We seek, among 13 films that contain gallium, a crystal whose band gap is 0.507 eV, to within 0.080 eV. Candidates are calculated one after another with PBE in Quantum ESPRESSO. Previous calculations supply the mean nearest-neighbour distance for all candidates. They are listed below.

\begin{tabular}{lrrr}
\hline
candidate & crystal structure & film & mean nearest-neighbour distance (Å) \\
\hline
Y3Ga4Si2(11-20) & – & 13 Å, Si at the surface & 2.672 \\
GaBiO3(001) & C2/m & 6.9 Å & 2.054 \\
Ga3AlN4(010) & Cm & 4.8 Å & 1.870 \\
Ga3In2As3N2(100) & Imm2 & 3.9 Å & 2.230 \\
GaInAsP(010) & Cm & 10.3 Å & 2.450 \\
Ga2InBi3(100) & I-4m2 & 4.6 Å & 2.790 \\
Al2Ga3P5(11-20) & R3m & 7.8 Å & 2.354 \\
Al2Ga3As3P2(11-20) & R3m & 8.0 Å & 2.409 \\
GaInP2(11-20) & R-3m & 3.8 Å & 2.393 \\
AlGa2As2P(100) & Imm2 & 4.0 Å & 2.361 \\
Ga3In2P5(010) & Cm & 4.0 Å & 2.356 \\
LiGaCuPTe(110) & – & 10 Å, Cu at the surface & 2.479 \\
Al3GaIn2N6(10-10) & P31m & 14.8 Å & 1.930 \\
\hline
\end{tabular}

Among films that contain gallium, a larger mean nearest-neighbour distance has in earlier results mostly gone together with a smaller band gap. The search draws on this tendency.

Starting with Ga3In2P5(010), we obtain 1.884 eV. This is too high, so a crystal with a larger mean nearest-neighbour distance comes next. It is Ga2InBi3(100), with a mean nearest-neighbour distance of 2.790 Å, and it gives 0.503 eV. The result falls within the tolerance around the target. This crystal is therefore the one looked for, found after two runs.